Screening of crystals of space group R3m that contain arsenic by elastic constant C33

The question addressed was which of 12 crystals of space group R3m that contain arsenic would have an elastic constant C33 of 142 GPa with a tolerance of 3 GPa. Calculations with PBEsol in the unnamed plane-wave code were performed on one candidate at a time. Values of the mean nearest-neighbour distance for each candidate were available from earlier calculations and are listed in the following table.

```
candidate,mean nearest-neighbour distance (Å)
Al4GaAs5,2.46
Al4CdAs4Se,2.46
In7Sb6As,2.78
GaIn6As7,2.59
Al5Sb4As,2.60
CuSiAsS,2.22
Al5AsP3N,2.23
Ga7Sb2As2P3,2.43
Ga5AsP4,2.36
Al5SbAs3P,2.45
AlB3As2P2,2.06
Al4GaAsP4,2.37
```

Earlier work on crystals of space group R3m that contain arsenic had shown a general tendency for a larger mean nearest-neighbour distance to accompany a lower elastic constant C33, and the search followed this tendency.

Al5SbAs3P was calculated first, and its elastic constant C33 was found to be 137 GPa. Being too low, the result led to the choice of Ga7Sb2As2P3, a crystal with a smaller mean nearest-neighbour distance of 2.43 Å, which yielded 140 GPa. This result identified the crystal that had been sought, after two runs.